**Adjusting the pressure to reach a target lattice parameter c in GaSe (R3m)**

Using rev-vdW-DF2 in VASP, I searched for the pressure at which the lattice parameter c of GaSe (R3m) equals 23.28 Å, within a tolerance of 0.07 Å. Please keep in mind that the runs are restricted to 0, 1.5, 3 and 4.5 GPa.

The starting point was 0 GPa, where the result was 24.01 Å. With the result too high, I relied on the fact that pressure usually shortens the lattice parameters. That points towards 3 GPa, which gave 22.91 Å.

The last two runs, joined by a straight line, suggest about 2.0 GPa. At 1.5 GPa, the nearest setting available, the result was 23.32 Å. As this is within the tolerance, no further runs were needed. The search took three runs in total.

All runs referred to so far appear in the table below, in the sequence in which they were performed.

```
pressure (GPa)  c (Å)
0               24.01
3               22.91
1.5             23.32
```